# Elastic constant C33 of crystals that contain zirconium: locating a target value

Problem: which of 12 crystals that contain zirconium has an elastic constant C33 of 265 GPa, within 10 GPa? The elastic constant C33 is calculated with r2SCAN+rVV10 in the unnamed plane-wave code, one candidate at a time.

Earlier calculations give the volume per atom for each candidate, as listed below.

| candidate | structure | volume per atom (Å³) |
|---|---|---|
| ZrMoS4 | P-6m2 | 20.21 |
| Zr2SeS3 | P3m1 | 23.52 |
| ZrTiSn2O6 | R3m | 13.43 |
| Li2ZrWO6 | P4/m | 11.57 |
| ZrWTe2S2 | P-6m2 | 22.64 |
| Ca2ZrTiO6 | P4/mmm | 12.58 |
| Sr2ZrTiO6 | P4/mmm | 12.98 |
| ZrTiPb2O6 | P4mm | 13.58 |
| Mg2ZrTiO6 | P4/mmm | 12.26 |
| ZrTiSnPbO6 | R3m | 13.39 |
| ZrSe2 | CdI2 type | 25.62 |
| ZrSeS | P3m1 | 24.24 |

Within crystals that contain zirconium, earlier results show that candidates with a larger volume per atom mostly have a lower elastic constant C33. The next candidate is chosen accordingly.

1. First candidate: ZrSeS, with 37 GPa.
2. The last result is too low, so the next candidate has a smaller volume per atom: ZrTiPb2O6, with 13.58 Å³. It gives 126 GPa.
3. Since the value is below the target, we move to a smaller volume per atom and take Mg2ZrTiO6, whose volume per atom is 12.26 Å³. The result is 357 GPa.
4. Fitting a straight line to the last two results gives a volume per atom of roughly 12.79 Å³. Of those left, Sr2ZrTiO6 (12.98 Å³) is nearest, and its value is 351 GPa.
5. The last result is too high, so the next candidate has a larger volume per atom: ZrTiSn2O6, with 13.43 Å³. It gives 162 GPa.
6. To raise the result, ZrTiSnPbO6 is taken next, with a smaller volume per atom of 13.39 Å³. It gives 207 GPa.

The search ends without a match. From the results so far and the rule that guided the search, the wanted crystal should have a volume per atom between 12.98 Å³ and 13.39 Å³, but none of the untried candidates falls in that interval. The closest result was that of ZrTiSnPbO6, at 207 GPa.